At which pressure does the volume per atom of SrSnO3 (cubic perovskite) reach 13.5 Å³, within 0.1 Å³? I answer this with PBEsol calculations in VASP 6.6.1. I can give results for 0, 2.5, 5 and 10 GPa only, since these are the settings at which runs are possible.

The run at 5 GPa comes first and gives 13.0 Å³. The last result was too low. Since pressure lowers the volume per atom, the target lies toward 2.5 GPa, and that run gave 13.2 Å³.

From a straight line through the last two points, the target should lie at about -1.3 GPa. The closest setting I can use is 0 GPa, and it gives 13.4 Å³. It meets the target of 13.5 Å³ within the tolerance, so I made no further runs.